We searched 11 crystals of four elements for one with a longitudinal speed of sound of 5.02 km/s, within 0.05 km/s, computing the longitudinal speed of sound of each candidate in turn with HSEsol in the unnamed plane-wave code.

From earlier calculations, the candidates have the following values of mean nearest-neighbour distance.

| candidate | mean nearest-neighbour distance (Å) |
|---|---|
| Ga2Cu2Se3S (C2) | 2.325 |
| LiAl2AgTe4 (I-4) | 2.643 |
| LiAl2AgS4 (I-4) | 2.305 |
| HfZn3AlGa2 (C2/m) | 2.740 |
| MgZnGe2As4 (I-4) | 2.443 |
| Sr2ScRuO6 (Fm-3m) | 2.100 |
| LiAl2AgSe4 (I-4) | 2.432 |
| ZnGaCuS3 (Cm) | 2.266 |
| Ga2Cu2SeS3 (C2) | 2.294 |
| HfZn3Al2Ga (C2/m) | 2.749 |
| GaCuSeS (Cc) | 2.307 |

For crystals of four elements, earlier results show a lower longitudinal speed of sound mostly where the mean nearest-neighbour distance is larger, so this trend guides the search.

The search began with LiAl2AgS4, with a result of 5.47 km/s.

The value is above the target, and the next candidate therefore has a larger mean nearest-neighbour distance. For LiAl2AgSe4, with 2.432 Å, the result is 4.22 km/s.

A linear estimate from the last two results points to a mean nearest-neighbour distance of about 2.351 Å. Among those left, Ga2Cu2Se3S (2.325 Å) is closest, with a result of 4.76 km/s.

The result is under the target, so the next choice was GaCuSeS, with its smaller mean nearest-neighbour distance of 2.307 Å. It gives 5.01 km/s.

This is within the tolerance, so the crystal sought has been found after four runs.